Target: a mean nearest-neighbour distance of 2.41 Å, with a tolerance of 0.05 Å. Candidates: 12 crystals of two elements. Each is calculated in turn with PBE in GPAW 26.7.0. Below, each candidate appears with its mean atomic mass, which is already known.

| candidate | mean atomic mass (u) |
|---|---|
| Zn2Pb (cubic Laves) | 112.65 |
| InP (zinc blende) | 72.90 |
| Mg2Bi (P-6m2) | 85.86 |
| CaY (CsCl type) | 64.49 |
| Si3Ge (Cmcm) | 39.22 |
| LaAs (zinc blende) | 106.92 |
| CrB4 (Pnnm) | 19.05 |
| TiO2 (C2/m) | 26.62 |
| TaFe (CsCl type) | 118.40 |
| TaP2 (C2/m) | 80.97 |
| GeSb (CsCl type) | 97.19 |
| NiB (Cmcm) | 34.75 |

Among crystals of two elements, a higher mean atomic mass has mostly gone with a larger mean nearest-neighbour distance in earlier results, and this guides which candidate we try.

1. First up is CrB4, which gives 1.80 Å.
2. Because the result is too low, CaY is calculated next. Its mean atomic mass of 64.49 u is higher, and it yields 3.60 Å.
3. The linear estimate from the last two results points to a mean atomic mass near 34.45 u. The nearest remaining crystal is NiB (34.75 u), which gives 1.95 Å.
4. Drawing a straight line through the two latest results gives a mean atomic mass of about 43.04 u. We take Si3Ge, at 39.22 u the closest of those left, and get 2.39 Å.

The value is within the tolerance, so the search ends with this crystal after four runs.